**The biaxial strain in the (001) plane at which Y3TaO7 (C222_1) has the wanted strain normal to the plane**

Goal: find the biaxial strain in the (001) plane at which Y3TaO7 (C222_1) has a strain normal to the plane of 1.129 % (±0.200 %). All runs used PBEsol in VASP. Runs are only available at -3, -1.5, +1.5 and +3 %.

The first run, at +3 %, gives -1.958 %.

The value is too low, and since a crystal that is stretched in a plane usually gets thinner across it, the next run uses -1.5 %. It gives 1.101 %. That is close enough, so the search stops after two runs.